## Screening crystals of three elements for a given density

The search looks among 12 crystals of three elements for one with a density of 11.380 g/cm³, within 0.400 g/cm³. Each candidate is calculated in turn with PBE in VASP. The mean atomic mass of each candidate is already known. It is listed below.

```
candidate                  mean atomic mass (u)
Mg2SnO3 (Immm)                            35.89
GaIn5As6 (Pm)                             91.11
Ti3NbC4 (R-3m)                            35.57
Mg4TeSe3 (R3m)                            57.72
VMoS5 (I4mm)                              43.88
Hf4CoCu (C2/m)                           139.41
RbTaO3 (cubic perovskite)                 62.88
Fe2Co3Ag3 (P4mm)                          76.51
V3WC4 (Pm-3m)                             48.09
Hf2CN (P-3m1)                             95.75
Fe3Ni7Pt2 (Pmmm)                          80.71
TiAl2Mo (P3m1)                            49.45
```

Earlier results for crystals of three elements suggest a rule. A higher mean atomic mass mostly comes with a higher density. Candidates were chosen with this in mind.

1. First, Hf4CoCu is tried. It gives a density of 12.671 g/cm³.
2. The result is above the target. So the next candidate has a lower mean atomic mass: Hf2CN, at 95.75 u. It gives 13.069 g/cm³.
3. Contrary to the rule of thumb, Hf2CN gives a result further from the target. The mean atomic mass does not account for everything. The search continues. Since the value lies above the target, the search moves to a lower mean atomic mass and takes Fe3Ni7Pt2 (80.71 u), which yields 11.127 g/cm³.

This crystal is the one sought. The search needed three runs in total.